I looked for the pressure at which the mean nearest-neighbour distance of MgSnTeSe (P-6m2) comes to 2.719 Å, within 0.002 Å, using rev-vdW-DF2 in VASP. We can only run the calculations at 0, 0.5, 1 and 1.5 GPa.

Starting at 0 GPa gives 2.733 Å.

The value so far is too high. Since pressure usually brings the atoms closer together, the next run was 0.5 GPa, which gave 2.719 Å.

The result is within the tolerance. The search is finished after two runs.